Which of 11 films that contain tellurium reaches an electron affinity of 3.180 eV, within 0.040 eV? We answer by computing candidates in turn with r2SCAN in the unnamed plane-wave code. Known values of the band gap, from earlier calculations, are listed for each candidate in the table.

\begin{tabular}{lrrr}
\hline
candidate & crystal structure & film & band gap (eV) \\
\hline
Sc2TeS2(010) & Immm & 12.6 Å & 1.4 \\
ThBaTe4(110) & C2/m & 5.7 Å & 1.4 \\
MgZnTe2(110) & I-42d & 11.1 Å & 2.6 \\
CdTe(10-10) & wurtzite & 12.1 Å & 1.7 \\
Zn2Cd3Te3S2(11-20) & R3m & 4.3 Å & 2.6 \\
Zn2CdHg2Te5(010) & Imm2 & 8.9 Å & 1.2 \\
Hg3TeS2(11-20) & P3m1 & 6.6 Å & 1.1 \\
Mg5Zn5Te6S4(110) & – & 11 Å, S at the surface & 2.1 \\
Zn2CdTe3(100) & I-4m2 & 11.0 Å & 1.9 \\
Bi2TeO2(101) & I4/mmm & 7.6 Å & 1.2 \\
BaMo3Te3(0001) & P6\_3/m & 4.6 Å & 1.1 \\
\hline
\end{tabular}

In earlier results for films that contain tellurium, a larger band gap usually accompanies a smaller electron affinity. Candidates are chosen with this in mind. We start with Hg3TeS2(11-20), which gives 4.471 eV. Since the value is above the target, we try MgZnTe2(110), with a larger band gap of 2.6 eV. This gives 3.179 eV. It matches 3.180 eV within the tolerance. The search ends after two runs.